Among 10 crystals of two elements, the one sought has a density of 3.09 g/cm³, allowing 0.20 g/cm³. Its density is obtained candidate by candidate with PW91 in ABINIT. Known values of mean atomic mass for all candidates are listed below.

| candidate | mean atomic mass (u) |
|---|---|
| SiC (wurtzite) | 20.0 |
| Li2S (antifluorite) | 15.3 |
| WSi2 (I4/mmm) | 80.0 |
| CaSi2 (R-3m) | 32.1 |
| YSi (Cmcm) | 58.5 |
| InTe (CsCl type) | 121.2 |
| TiP (zinc blende) | 39.4 |
| TiTe2 (CdI2 type) | 101.0 |
| TiAl3 (I4/mmm) | 32.2 |
| GaAs (Pmm2) | 72.3 |

Among crystals of two elements, a higher mean atomic mass has mostly gone with a higher density in earlier results, and the search uses this to choose.

CaSi2 comes first. Its density is 2.37 g/cm³.

With the result too low, TiP is chosen for its higher mean atomic mass of 39.4 u. It returns 3.06 g/cm³.

With 3.06 g/cm³, TiP meets the target of 3.09 g/cm³. The search took two runs.